The density of Ta2Co5Ir (Amm2) should come to 14.169 g/cm³, within 0.020 g/cm³. Calculations in MACE with MACE-MPA-0 show at which biaxial strain in the (010) plane this happens. Runs are possible only at -3.6, -2.4, -1.2 and 0 %.

A run at 0 % opens the search with 13.826 g/cm³.

The value so far is too low. Since stretching a crystal usually lowers its density, the next run uses -2.4 %. It gives 14.164 g/cm³.

That is within the tolerance. The search ends after two runs.